Finding the share of Zr replaced by Sc that gives ZrN (rock salt) a chosen bulk modulus

The aim is to find the share of Zr replaced by Sc at which ZrN (rock salt) has a bulk modulus of 232 GPa, within 3 GPa. Method: PBEsol in VASP. Calculations can be done at 0, 25, 50, 75 and 100 % and at no other setting.

Starting at 0 % gives 270 GPa.

Starting at the extreme setting left a value that is too high. Every remaining setting lies on one side. The next run uses 50 % and gives 245 GPa.

A straight line through the last two runs reaches the target at about 76 %. The nearest available setting is 75 %, which gives 232 GPa.

The result lies within the tolerance, so no further run is needed.